Using PET-OMat-S in UPET, we look for the biaxial strain in the (100) plane at which Zr2NiPtSi4 (Pm) reaches a mean nearest-neighbour distance of 2.5009 Å, allowing a deviation of 0.0010 Å. It is worth keeping in mind that the runs are limited to a fixed set of settings, namely -1.5, 0, +1.5 and +3 %.

Our first run is at 0 %. It gives 2.4950 Å.

Our current result is too low. We know from physics that stretching a crystal usually moves its atoms apart. This points to +1.5 % as the next setting, and the calculation gives 2.5015 Å. The result therefore meets the target of 2.5009 Å within the tolerance, and we end the search.